# Tuning the band gap of MgCdSn2O6 (R3) by pressure

This search determines the pressure that brings the band gap of MgCdSn2O6 (R3) to 1.60 eV, within 0.02 eV. Calculations use PBE and are performed in CP2K 2026.2. Runs are available only at the following settings: 0, 4, 8 and 16 GPa.

The initial calculation at 0 GPa yields 1.34 eV. The first run used a setting at one end of the available range and gave a value below the target. Only settings on one side remain. The next run uses 8 GPa and gives 1.61 eV. The search is terminated: the tolerance is satisfied after two runs.